The question was which pressure brings the mean nearest-neighbour distance of VMoSe3S (P3m1) to 2.454 Å, give or take 0.001 Å. I answered it with PBE+D3(BJ) runs in the unnamed plane-wave code. Keep in mind that the settings are limited to 0, 1, 2 and 3 GPa.

I started at 0 GPa. That gave 2.459 Å. The value is too high. From physics, pressure usually brings the atoms closer together. So the next run uses 2 GPa. The result is 2.449 Å.

A straight line through the two latest results hits the target near 1.0 GPa. The nearest setting is 1 GPa, and there the result was 2.453 Å. This lies within the tolerance of the target. The search took three runs.